**On the maximum gap near the Fermi level of point defects in crystals that contain tin and the choice of a crystal with a set value**

To find which of 16 point defects in crystals that contain tin reaches a maximum gap near the Fermi level of 1.362 eV to within 0.090 eV, candidates were calculated in turn using r2SCAN as implemented in the unnamed plane-wave code. Values of the distance to the site's neighbours from earlier calculations are available for all candidates and are given in the table.

| candidate | crystal structure | defect | mean distance to neighbours (Å) |
|---|---|---|---|
| BaSn2PbO6 | Amm2 | 8.33% F | 2.2800 |
| SnC | P6_3mc | 25% V, +0.8% biaxial strain in the (0001) plane | 2.0671 |
| Ca2SnO4 | Pbam | Si-doped, cell of 28 atoms | 1.8837 |
| SrSnO3 | Imma | Ge-doped, cell of 30 atoms | 1.9323 |
| SnPbTeS | R3m | Ga-doped, cell of 28 atoms | 2.7744 |
| Si7Ge4Sn | Cm | As-doped, cell of 24 atoms | 2.5109 |
| Si7Sn | R3 | 12.5% Al | 2.4970 |
| SnPb2TeSe2 | Immm | Ga-doped, cell of 30 atoms | 3.0844 |
| SnO2 | Pbcn | 25% Mn | 1.9204 |
| MgCdSn2O6 | R3 | Al-doped, cell of 40 atoms | 1.9527 |
| WSnO5 | Cm | Hf-doped, cell of 42 atoms | 2.0527 |
| CoCu2SnS4 | I-42m | Fe-doped, cell of 32 atoms | 2.3028 |
| SnPb5Te4S2 | Pm | Sb-doped, cell of 24 atoms | 3.1364 |
| Si4SnC5 | I-4m2 | In-doped, cell of 50 atoms | 2.1686 |
| Si3Ge5Sn2 | Imm2 | Bi-doped, cell of 30 atoms | 2.7411 |
| SiGeSn2O8 | Cmm2 | Nb-doped, cell of 48 atoms | 2.0385 |

For point defects in crystals that contain tin, earlier calculations indicate that the maximum gap near the Fermi level is mostly smaller where the distance to the site's neighbours is larger. The search made use of this. Starting with Si-doped Ca2SnO4, the calculation gives a maximum gap near the Fermi level of 3.375 eV. Since the value exceeds the target, the next candidate is Bi-doped Si3Ge5Sn2, whose distance to the site's neighbours is larger at 2.7411 Å. Its result is 0.302 eV. A straight line through the last two results puts the target at a distance to the site's neighbours of about 2.4453 Å. Of the remaining candidates, Si7Sn with 12.5% Al comes closest with 2.4970 Å, and it gives 0.260 eV. For Si7Sn with 12.5% Al, the value went in the opposite direction to that expected, so the distance to the site's neighbours alone does not determine the outcome. Since the value falls short of the target, the next candidate is Hf-doped WSnO5, whose distance to the site's neighbours is smaller at 2.0527 Å. Its result is 2.488 eV. Drawing a straight line through the last two points suggests a distance to the site's neighbours of roughly 2.2772 Å, and BaSn2PbO6 with 8.33% F, at 2.2800 Å, is the closest candidate left. Its value is 1.156 eV. As the value is below the target, In-doped Si4SnC5 is chosen next for its smaller distance to the site's neighbours of 2.1686 Å, and it gives 1.327 eV. This crystal is therefore the one that was sought, and the search ended there.